**On the thickness of a film with (11-20) faces required for a given mean nearest-neighbour distance of FeNi (WC type)**

At which thickness of a film with (11-20) faces does the mean nearest-neighbour distance of FeNi (WC type) come to 2.408 Å, within 0.001 Å? Calculations with PBEsol, carried out in VASP, are used to answer this. Calculations can be carried out only at the following settings: 4.9, 6.2, 7.4 and 8.6 Å.

The search begins at 4.9 Å, where the result is 2.393 Å.
The first run, at the extreme setting, gave a value that was too low, which leaves only one direction open. The run at 7.4 Å comes next and yields 2.415 Å.
The target falls between the values obtained at 4.9 Å and at 7.4 Å. A run at 6.2 Å, between these settings, gives 2.408 Å.
The result agrees with the target of 2.408 Å within the tolerance, so the search is complete after three runs.